Protocol: finding a chosen minimum direct gap within a set of crystals of four elements

Out of 12 crystals of four elements we seek one whose minimum direct gap is 4.82 eV to within 0.20 eV, computing the minimum direct gap for one candidate at a time with GLLB-SC in GPAW. The structures used here had been relaxed beforehand with a different method, r2SCAN.

The following table lists the candidates with their mean atomic mass, which is known beforehand.

| candidate | mean atomic mass (u) |
|---|---|
| Ba2ZrGeO6 (Fm-3m) | 53 |
| AlInAsP (R3m) | 62 |
| ZnCdSeS (Pmc2_1) | 72 |
| Ba2TiSnO6 (P4/mmm) | 54 |
| Cs2AgBiCl6 (Fm-3m) | 80 |
| MgCdHgS3 (P3m1) | 72 |
| ZnAlGaS4 (I-4) | 41 |
| YSc2InO6 (R3) | 39 |
| ZnCdHgTe3 (Imm2) | 127 |
| BeCd5SeS5 (Cm) | 68 |
| Mg2Pb2Te3Se (Fmm2) | 116 |
| Ba2HfTiO6 (P4mm) | 60 |

The choice of candidates is guided by a trend seen in earlier results for crystals of four elements: where the mean atomic mass is higher, the minimum direct gap is mostly smaller.

YSc2InO6 is calculated first, and its minimum direct gap is 6.53 eV. The value is too high. We move to a higher mean atomic mass and take Ba2HfTiO6 (60 u), which gives 4.81 eV. This value satisfies the tolerance, and the search among the crystals stops with this one.